For SnSiO4 (P2), the pressure giving a change in volume per atom of -11.381 %, within 0.900 %, is located through PBEsol calculations in Quantum ESPRESSO. Runs are possible only at 1.5, 3, 4.5 and 6 GPa.

A first calculation at 6 GPa yields -21.443 %.
The opening run at the end of the available range fell short of the target. With one side excluded, 3 GPa is tried next. It gives -7.686 %.
A straight line through the last two runs reaches the target near 3.8 GPa. The nearest available setting, 4.5 GPa, gives -11.232 %.
That meets the target within the tolerance. The search stops here after three runs.